### Finding the pressure that gives AgInTe2 (I-42d) a chosen lattice parameter a

For AgInTe2 (I-42d), the question is which pressure gives a lattice parameter a of 6.478 Å within 0.009 Å. It is answered with HSE06 calculations, run in VASP. Calculations can be run only at the settings 0, 1, 2, 3 and 4 GPa, so the answer has to be taken from among these values.

The result of the first run, at 0 GPa, is 6.530 Å. It is known that pressure usually shortens the lattice parameters. As the value obtained so far is too high, the search moves to 2 GPa, and the result there is 6.431 Å. A linear estimate from the last two results places the target near 1.1 GPa, so the next run is at 1 GPa, the closest setting. It gives 6.478 Å. This meets the target of 6.478 Å within the tolerance, and no further runs are needed.